# Search for a target density of states near the Fermi level among crystals that contain niobium

Among 14 crystals that contain niobium, we seek one with a density of states near the Fermi level of 0.864 states/eV per atom within 0.030 states/eV per atom. The density of states near the Fermi level is calculated for one candidate at a time with rVV10 in the unnamed code. Previously calculated values of the mean nearest-neighbour distance are available for all candidates and are reported in the table that follows.

```
candidate,mean nearest-neighbour distance (Å)
NbSi4Ge2C3 (P3m1),2.1030
NbSe2 (R3m),2.6385
NbTe2 (P6_3/mmc),2.8410
TaNbPdSe6 (Cm),2.5735
NbSbTe4 (P-6m2),2.9698
NbMoSeS3 (Pm),2.4742
NbFeSe2S2 (P-6m2),2.4717
NbReTeSe3 (P3m1),2.6299
NbSi2C3 (P3m1),1.8717
TaNbTeSe3 (P3m1),2.6699
Nb3SeS5 (R3),2.5138
NbSi3Ge2C2 (P3m1),2.1573
NbPtSe2S2 (C2/m),2.5165
NbTe2 (R3m),2.8393
```

Within crystals that contain niobium, a larger mean nearest-neighbour distance has mostly been found together with a higher density of states near the Fermi level in previous results, and this observation informs which candidate is examined next.

The initial candidate, NbSe2, returns a density of states near the Fermi level of 0.995 states/eV per atom.

This result is too high, so a crystal with a smaller mean nearest-neighbour distance is chosen next: Nb3SeS5, with a mean nearest-neighbour distance of 2.5138 Å. It gives 0.649 states/eV per atom.

A linear estimate places the target at a mean nearest-neighbour distance of about 2.5913 Å. Among the candidates still available, TaNbPdSe6 (2.5735 Å) lies nearest and returns 0.166 states/eV per atom.

The result for TaNbPdSe6 moved away from the target, contrary to the rule of thumb, indicating that the mean nearest-neighbour distance is not the only factor. The search continues. With the result too low, NbReTeSe3 is selected for its larger mean nearest-neighbour distance (2.6299 Å). Its calculated value is 0.884 states/eV per atom.

This identifies the crystal sought, and no further candidates need to be examined.